This part asks at which biaxial strain in the (001) plane the mean nearest-neighbour distance of ZrBrN (Pmmn) comes to 2.3414 Å, with a tolerance of 0.0010 Å. To answer this, calculations were run with MACE-MPA-0+D3(BJ) in MACE 0.3.16. Calculations can only be carried out at the following settings: -1.6, -0.8, 0, +0.8 and +1.6 %.

The first run, at 0 %, gives 2.3575 Å. The current result is too high. From physics it is known that stretching a crystal usually moves its atoms apart. Following this, the next run used -0.8 % and gave 2.3493 Å.

A linear estimate from the last two runs gives about -1.57 %. The next run is therefore made at -1.6 %, the nearest available setting, and gives 2.3411 Å. This meets the target of 2.3414 Å within the tolerance, and the search ends.

The table below lists all the runs described above, in the order in which they were made.

```
strain (%)  mean nearest-neighbour distance (Å)
0                                        2.3575
-0.8                                     2.3493
-1.6                                     2.3411
```